This section looks for a density of 8.111 g/cm³, within 0.500 g/cm³, among 13 crystals that contain tungsten. We compute the density of each candidate separately, with PBEsol in Quantum ESPRESSO 7.5.

The known mean atomic mass of the candidates is as follows.

```
candidate  structure  mean atomic mass (u)
Ta2W2CN3          Cm                  98.0
RhIrW2          Pmma                 165.7
WN         NiAs type                  98.9
WP2             C2/m                  81.9
WMoSi2C4        P3m1                  48.0
ZrWMo           Imma                 123.7
VWCO            P3m1                  65.7
Ni7W           Fm-3m                  74.3
CdCuW2O8          P2                  56.0
LiLaW2Se8        I-4                  95.4
WMo5          P4/mmm                 110.6
PtIrW6        P4/mmm                 186.3
TaNb2W5       I4/mmm                 160.7
```

The choice follows a trend seen in earlier results for crystals that contain tungsten. Those with a higher mean atomic mass mostly have a higher density. First comes RhIrW2. Its result is 18.868 g/cm³. The value exceeds the target. A lower mean atomic mass is called for. VWCO has 65.7 u and gives 9.639 g/cm³. A linear estimate from the last two results points to a mean atomic mass near 49.1 u. The closest remaining candidate is WMoSi2C4 (48.0 u). Its result is 7.005 g/cm³. The last two results suggest, on a straight line, a mean atomic mass of about 55.4 u. So CdCuW2O8 comes next, with 56.0 u. It gives 7.957 g/cm³. This is the crystal that was looked for. The search took four runs.